Calculations with PBEsol in VASP 6.6.1 are carried out at several settings of strain along [010] under uniaxial stress in order to determine where the mean nearest-neighbour distance of TaNO (C2/m) reaches 1.9503 Å, within 0.0005 Å. The set of admissible settings is restricted to 0, +0.75, +1.5 and +2.25 %.

At 0 %, the starting point, the calculation returns 1.9471 Å. The present value is too low. As stretching a crystal usually moves its atoms apart, the appropriate next setting is +1.5 %. The calculation at this setting gives 1.9533 Å. The straight line through the two latest results crosses the target at about +0.77 %. Accordingly, the next run is made at +0.75 %, the closest available setting. It gives 1.9501 Å. This result is within the tolerance, and the search ends after three runs.